Locating a wanted formation energy among crystals that contain aluminium

Which of the 13 crystals that contain aluminium reaches a formation energy of -0.2845 eV/atom, within 0.0300 eV/atom, follows from calculations with PET-MAD-S 1.6 in UPET 0.3.1, run for one candidate at a time. For every candidate, the mean atomic mass is already known and appears in the table.

| candidate | structure | mean atomic mass (u) |
|---|---|---|
| Al3Ga2InAs6 | P31m | 65.40 |
| Al3In2Sb5 | Imm2 | 91.94 |
| Al4Ga4Sb7As | R3m | 82.13 |
| Y2ScAlGa4N8 | P3m1 | 40.04 |
| Al6Se7 | P2_1/m | 54.98 |
| Li6AlPb5 | P3m1 | 92.05 |
| CsAlF4 | I-4m2 | 39.31 |
| Al3GaSbAs3 | R3m | 62.15 |
| Al4SbAsP2 | Pmm2 | 45.82 |
| Al2SbP | P4/mmm | 51.67 |
| AlGa6InSb6As2 | Imm2 | 90.03 |
| Al5Sb2As3 | Imm2 | 60.32 |
| AlGa2In2BAs6 | Cm | 71.37 |

Among crystals that contain aluminium, a higher mean atomic mass mostly goes with a higher formation energy, according to earlier results. The search uses this to choose candidates.

The first candidate is Al6Se7. Its formation energy is -0.7409 eV/atom. The value is too low, so Al3Ga2InAs6, with a higher mean atomic mass of 65.40 u, comes next and gives -0.5044 eV/atom. The last two results, joined by a straight line, point to a mean atomic mass of about 75.09 u. AlGa2In2BAs6 (71.37 u) lies nearest and gives -0.2840 eV/atom. This crystal is the one the search looks for, so the search stops here.